At which biaxial strain in the (100) plane does the mean nearest-neighbour distance of ZrTiSe2S2 (Pm) reach 2.4946 Å, within 0.0010 Å? Calculations with PBE+D3(BJ) in VASP answer this. The data set covers -1.2, 0, +1.2 and +2.4 % and no other settings.

The search begins at +1.2 %, with a result of 2.5024 Å. The current value is too high. The next setting is 0 %, because stretching a crystal usually moves its atoms apart. The result is 2.4944 Å. That is within the tolerance. In total the search took two runs. Interpolating between the runs gives about +0.03 % for exactly 2.4946 Å.